# Screening crystals that contain lead by minimum direct gap

Which of these 13 crystals that contain lead reaches a minimum direct gap of 1.447 eV, within 0.080 eV? We find out by running PBEsol in Quantum ESPRESSO on one candidate after another.

We start from known values. Earlier calculations give the following formation energies:

| candidate | structure | formation energy (eV/atom) |
|---|---|---|
| Pb5TeSe4 | R-3m | -0.50 |
| CsPbCl3 | I4/mcm | -1.57 |
| HfAl2PbO6 | P4/mmm | -2.59 |
| SiSnPb2P4 | I-4 | 0.07 |
| Pb5SeS4 | Immm | -0.56 |
| Zn4PbTe4Se | R3m | -0.34 |
| NbAlPb2O6 | P4/mmm | -2.22 |
| CrPbO4 | Pnma | -1.70 |
| Ba3Nb2PbO9 | P-3m1 | -2.71 |
| Pb3Se2S | Immm | -0.54 |
| Zn4PbS5 | R3m | -0.68 |
| GePb3O5 | I4/mcm | -1.28 |
| Hg3PbTe4 | Cm | -0.12 |

For crystals that contain lead, earlier results suggest a simple rule: a higher formation energy mostly means a smaller minimum direct gap. We follow it here.

Our first calculation, for HfAl2PbO6, gives 3.025 eV.

Since the result is above the target, we pick Pb5SeS4, with a higher formation energy of -0.56 eV/atom. Result: 0.173 eV.

A straight line through the last two results puts the target at a formation energy of about -1.47 eV/atom. Of those left, CsPbCl3 comes nearest (-1.57 eV/atom), and it gives 2.077 eV.

The last two results, joined by a straight line, suggest a formation energy of about -1.24 eV/atom. Nearest among the rest is GePb3O5 with -1.28 eV/atom, and it comes out at 1.763 eV.

Drawing a straight line through the two latest results, we expect the target near a formation energy of -0.99 eV/atom. We take Zn4PbS5 (-0.68 eV/atom) and get 1.253 eV.

Let's close this search. Our rule and the runs so far tell us the right crystal should sit between -1.28 eV/atom and -0.68 eV/atom in formation energy. There is no remaining candidate in that interval. Of everything we computed, Zn4PbS5 came closest, with 1.253 eV.